This search uses PBEsol in Quantum ESPRESSO 7.5 to find the share of Hf replaced by Zr at which HfSiO4 (P2) reaches a formation energy of −3.09 eV/atom within 0.01 eV/atom. The available settings are 0, 33.3, 66.7 and 100 %. Any answer therefore has to be one of these values.

A first run at 33.3 % returns −3.07 eV/atom. The result lies above the target, but from a single run the right direction is unknown. A run at 100 % gives −3.04 eV/atom.

Since the result moved further from the target, we switch to the other side and run at 0 %, which yields −3.09 eV/atom. This result meets the target within the tolerance, so we stopped the search at this point.